Density of Bi2TeSe (P3m1) as a function of biaxial strain in the (0001) plane

The question addressed here is at which biaxial strain in the (0001) plane the density of Bi2TeSe (P3m1) comes to 8.192 g/cm³ within 0.010 g/cm³. Calculations with PBE+D3(BJ) in GPAW provide the answer. Calculations are available only at the settings -1, 0, +1 and +2 %.

The first run, at 0 %, gives 8.333 g/cm³. It is known that stretching a crystal usually lowers its density. As the result so far is too high, the search moves to +1 %, where the value is 8.265 g/cm³. By a linear estimate through the last two points, the target lies at about +2.1 %. The next run therefore uses +2 % and gives 8.198 g/cm³. The result therefore matches the target of 8.192 g/cm³ within the tolerance, and no further runs are needed.